A crystal with a set minimum direct gap among crystals of space group P2/m

Which of 10 crystals of space group P2/m has a minimum direct gap of 0.6 eV, within 0.1 eV? Minimum direct gap is calculated one candidate at a time with PBE in Quantum ESPRESSO. Each candidate already has a calculated formation energy, listed below.

| candidate | formation energy (eV/atom) |
|---|---|
| NaLiCo2O4 | −1.3764 |
| K6BrCl5 | −1.9738 |
| NaLiIr2O4 | −0.9582 |
| VAlCd4O8 | −1.5832 |
| Sc6AlInN8 | −1.4996 |
| AlGaSnO5 | −2.0858 |
| ZrGe3O8 | −1.9626 |
| Y4PClO4 | −3.0219 |
| GaInSnO5 | −1.6669 |
| ScGaCu2O4 | −1.8023 |

Earlier results for crystals of space group P2/m show that those with a higher formation energy mostly have a smaller minimum direct gap. This guides the choice.

First candidate: ScGaCu2O4, minimum direct gap 1.4 eV. The result is too high, so Sc6AlInN8 follows, its formation energy higher at −1.4996 eV/atom. Result 0.6 eV. It is within tolerance, so this is the crystal sought.